Our candidates are 9 crystals of space group R-3m. The goal is a density of 5.0 g/cm³, within 0.2 g/cm³. Each calculation uses LDA in GPAW 26.7.0 and covers one crystal. Each candidate comes with a known mean atomic mass, listed here:

| candidate | mean atomic mass (u) |
|---|---|
| La2AlGaAg4 | 100.75 |
| CdHgS2 | 94.28 |
| TiAl2B6 | 18.52 |
| CuRhO2 | 49.61 |
| LiYSe2 | 63.45 |
| GeC | 42.32 |
| Li4IN | 28.11 |
| RbScSe2 | 72.09 |
| TaC | 96.48 |

Earlier results give us a rule of thumb for crystals of space group R-3m. When the mean atomic mass is higher, the density is mostly higher too. This guides which candidate we try.

Our first calculation is for CdHgS2. It gives 8.1 g/cm³. The result is too high. We move to a lower mean atomic mass and take LiYSe2 (63.45 u). It gives 4.9 g/cm³. So the search ends here, after two runs. This is the crystal we wanted.